Screening crystals that contain chlorine for a chosen value of the effective electron mass

To find which of 9 crystals that contain chlorine reaches an effective electron mass of 0.451 mₑ within 0.030 mₑ, the candidates are calculated one by one with rSCAN in VASP 6.6.1. Earlier calculations give the band gap of each candidate, as listed below.

| candidate | band gap (eV) |
|---|---|
| Ba2SbCl (R-3m) | 1.111 |
| LiTlCl3 (Fm-3m) | 1.083 |
| CaCl2 (fluorite) | 5.340 |
| CsPbBrCl2 (P4/mmm) | 2.073 |
| KClO3 (P2_1/m) | 6.032 |
| Ba2NaClO6 (Fm-3m) | 1.428 |
| NaTlCl3 (Fm-3m) | 1.092 |
| BaCl2 (fluorite) | 6.066 |
| PbCl2 (fluorite) | 3.782 |

For crystals that contain chlorine, earlier results indicate that a larger band gap usually comes with a larger effective electron mass. The search uses this as a guide.

Starting with KClO3, the calculation gives 1.805 mₑ. Too high a result points to a smaller band gap, and LiTlCl3, at 1.083 eV, is calculated next, yielding 0.285 mₑ. From a straight line through the last two points, a band gap of about 1.623 eV should meet the target. The nearest candidate left is Ba2NaClO6, at 1.428 eV, giving 0.551 mₑ. According to a linear estimate from the last two results, the target lies at a band gap of about 1.298 eV. Among those left, Ba2SbCl is nearest (1.111 eV) and gives 0.433 mₑ. This crystal is therefore the one that was sought.